What we want is the pressure at which ZrTi3Si2Ge2 (Pm) has a volume per atom of 15.16 Å³, give or take 0.08 Å³. To find it, we run PBE calculations in CP2K. Before guessing, remember that the setting can only be 0, 4, 8, 12 and 16 GPa, because those are the runs we are able to do.

Our first run is at 0 GPa, and it returns 16.35 Å³. With the value too high, and given that pressure lowers the volume per atom, the next setting to try is 4 GPa. It gives 15.89 Å³.

From a linear estimate based on the last two runs, the target should be near 10.3 GPa, so the next run is at 12 GPa, the nearest available, giving 15.14 Å³. So we are within the tolerance of the target and can stop here.